At which biaxial strain in the (111) plane does the minimum optical phonon frequency of WS3 (ReO3 type) reach 15.11 cm⁻¹, within 2.00 cm⁻¹? We answer this with PET-OMAD-S calculations in UPET. Keep in mind that runs can be done at -2.4, -1.2, 0, +1.2 and +2.4 % and nowhere in between.

The search begins at 0 %, which gives 34.94 cm⁻¹. That is too high, and one run does not show which way to go, so we try −2.4 %. It gives 51.01 cm⁻¹. A straight line through the last two runs reaches the target at about +3.0 %. The nearest available setting is +2.4 %, which gives 15.58 cm⁻¹. The result is within the tolerance, so no more runs are needed. The search took three runs.